Search for the biaxial strain in the plane normal to [001] that gives Be (hcp) the wanted pressure

Calculations with PBE (unnamed code) were used to establish which biaxial strain in the plane normal to [001] brings the pressure of Be (hcp) to −5.1 GPa, with a tolerance of 0.4 GPa. Only the settings -3, -2.5, -1.5, -1, -0.5, +1, +1.5, +2, +2.5 and +3 % were accessible in the calculations.

A value of 2.4 GPa is obtained in the first run, at −1 %.

So far the result is too high, and stretching a crystal lowers the pressure in it. The search therefore moves to −0.5 %, where the value is 1.2 GPa.

Next, +2 % is chosen as the available setting nearest to +2.12 %, where a straight line through the last two results meets the target. It gives −4.1 GPa.

The linear estimate based on the last two runs is about +2.47 %. Running at the nearest available setting, +2.5 %, yields −5.0 GPa.

That is close enough to −5.1 GPa, and the search concludes after four runs.